## Finding a crystal with a set effective electron mass among crystals of three elements

Out of 9 crystals of three elements, we wanted the one whose effective electron mass is 0.70 mₑ, give or take 0.04 mₑ. Each candidate was calculated in turn with TASK, using VASP. The structures were not relaxed with the same method. That step had been done with HSE06+D3 beforehand. From earlier calculations, the band gap of each candidate is already known:

\begin{tabular}{lrr}
\hline
candidate & structure & band gap (eV) \\
\hline
AsOF & Cc & 5.581 \\
H3CF & P2\_1/c & 9.724 \\
H7C11N & P2\_1/c & 2.659 \\
In2TeSe & P-3m1 & 1.323 \\
ZnH6C2 & P2\_1/c & 6.209 \\
GaBN2 & P-6m2 & 2.431 \\
La2Te2S & R-3m & 2.025 \\
Bi4Sb2Se3 & P-3m1 & 0.908 \\
Bi4P2Se3 & P-3m1 & 1.049 \\
\hline
\end{tabular}

For crystals of three elements, earlier results suggest a trend: the band gap and the effective electron mass tend to rise together, so those with a larger band gap mostly have a larger effective electron mass. This guides which one to pick. Starting with Bi4Sb2Se3, the calculated effective electron mass is 0.12 mₑ. The result is below the target. I therefore moved to a crystal with a larger band gap, namely H7C11N (2.659 eV), which gives 1.83 mₑ. The last two results, joined by a straight line, reach the target at a band gap near 1.502 eV. In2TeSe is the nearest remaining candidate, at 1.323 eV, and comes out at 0.17 mₑ. A linear estimate from the last two runs gives a band gap of roughly 1.750 eV. The nearest crystal still available is La2Te2S (2.025 eV), with a result of 0.69 mₑ. This crystal is the answer, since its result is within the tolerance of the target.